Target mean nearest-neighbour distance for Co6NiPt (P-6m2): search over the strain along [0001] under uniaxial stress

We search for the strain along [0001] under uniaxial stress that brings the mean nearest-neighbour distance of Co6NiPt (P-6m2) to 2.440 Å ± 0.001 Å. All runs use PBEsol in VASP. Only the settings -1.6, -0.8, 0, +0.8 and +1.6 % can be used.

The first run, at 0 %, gives 2.446 Å.

The last result is too high, and stretching a crystal usually moves its atoms apart. The next setting is -1.6 %. It yields 2.433 Å.

From a straight line through the last two points, the target lies at about -0.74 %. The run at -0.8 % gives 2.440 Å.

The result meets the target of 2.440 Å within the tolerance. The search ends after three runs.

Table of all runs, in the order carried out:

| strain (%) | mean nearest-neighbour distance (Å) |
|---|---|
| 0 | 2.446 |
| -1.6 | 2.433 |
| -0.8 | 2.440 |